The volume per atom of Au (fcc) as a function of pressure: locating a target value

Our question concerns Au (fcc): which pressure yields a volume per atom of 15.99 Å³ within 0.03 Å³? We proceed by running LDA calculations in Quantum ESPRESSO 7.5. Since calculations could be done at 0, 2.5, 5 and 7.5 GPa only, the question must be answered among these values.

Starting at 0 GPa, we find 16.56 Å³. 2.5 GPa is the next choice: the value is too high, and pressure lowers the volume per atom. It yields 16.35 Å³. Drawing a straight line through the last two results, we expect the target near 6.8 GPa. We therefore run at 7.5 GPa, the closest available setting, and obtain 16.00 Å³. We have thus reached 15.99 Å³ within the tolerance, and the search finishes here.

The runs described above are listed below in the order in which they were carried out.

| pressure (GPa) | volume per atom (Å³) |
|---|---|
| 0 | 16.56 |
| 2.5 | 16.35 |
| 7.5 | 16.00 |